Screening crystals that contain calcium by effective hole mass

We search 11 crystals that contain calcium for an effective hole mass of 5.49 mₑ, with a tolerance of 0.10 mₑ. Candidates are calculated one by one using r2SCAN in VASP 6.6.1. The table below lists the band gap of each candidate from earlier calculations.

| candidate | band gap (eV) |
|---|---|
| CaS2 (Immm) | 0.49 |
| CaMg4PbS6O24 (P-3) | 5.61 |
| SrCa2S3 (P-3m1) | 2.81 |
| CaGe2O5 (C2/c) | 3.36 |
| CaSe (CsCl type) | 1.25 |
| CaP2C (R-3m) | 0.94 |
| CaHfO3 (P6_3/mmc) | 4.32 |
| BaCaTi2O6 (Amm2) | 2.50 |
| Ca2SiO4 (Pnma) | 4.75 |
| CaAgAuSiS4 (C2) | 1.13 |
| Ca6SbAsN2 (Fm-3m) | 0.89 |

For crystals that contain calcium, earlier results link a larger band gap to a larger effective hole mass in most cases. The choice of candidates follows this rule. The first candidate is CaGe2O5. Its effective hole mass comes out as 2.66 mₑ. The result falls short of the target. We pick a crystal with a larger band gap, CaMg4PbS6O24 at 5.61 eV, and obtain 5.49 mₑ. This is the crystal the search was looking for.